## Which of the crystals that contain germanium has the bulk modulus we need

This search covers 12 crystals that contain germanium and looks for a bulk modulus of 83.6 GPa within 6.0 GPa, using MACE-MPA-0 as implemented in MACE 0.3.16 for one candidate after another. For each candidate, the volume per atom is known from earlier calculations and is given in the following table.

```
candidate    structure  volume per atom (Å³)
CoPd3Si2Ge2         Pm                 14.70
Si3GeO8           C2/m                  8.49
Ni2SiGe           P2_1                 12.10
Hf2SiGeO8         Cmm2                 10.60
Ge3Sn3N8          Imm2                 11.85
Hf2Co3Si3Ge       Amm2                 14.09
MnCoRhGe         F-43m                 13.10
Si5Ge5C2            Pm                 17.94
MgGeAsN           P3m1                 18.21
Mo3Si4Ge2           C2                 14.07
SiGe          wurtzite                 21.87
NiPt7Si5Ge3         Pm                 15.45
```

A useful guide for crystals that contain germanium: in earlier results, a larger volume per atom mostly came with a lower bulk modulus. We choose candidates with this in mind.

We start with CoPd3Si2Ge2, which gives 137.9 GPa.

Above target, so we go to Si5Ge5C2, whose volume per atom is larger at 17.94 Å³. Result: 86.0 GPa.

This is close enough to the target of 83.6 GPa, and the search ends with this crystal after two runs.